For MgO (wurtzite), the aim is to find the strain along [1-100] under uniaxial stress at which the band gap comes to 3.385 eV within 0.008 eV. Calculations with PBEsol, carried out in VASP 6.6.1, settle the matter. It should be kept in mind that the available settings are restricted to -2.4, -1.6, -0.8 and 0 %, and no calculation can be performed between or beyond them.

The search opens with a run at -0.8 %, which gives 3.407 eV. This is too high, and since a single run does not show which way to go, a second run is made at -1.6 %. It gives 3.442 eV. Drawing a straight line through the last two points, one expects the target near -0.30 %. The run at 0 %, the nearest setting to this, yields 3.368 eV. No available setting gives a result within the tolerance. The target 3.385 eV falls between the results for the neighbouring settings -0.8 % and 0 %, yet both remain too far from it. Of these, 0 % comes closest, at 3.368 eV. Interpolating linearly between them, the target would be reached near -0.35 %.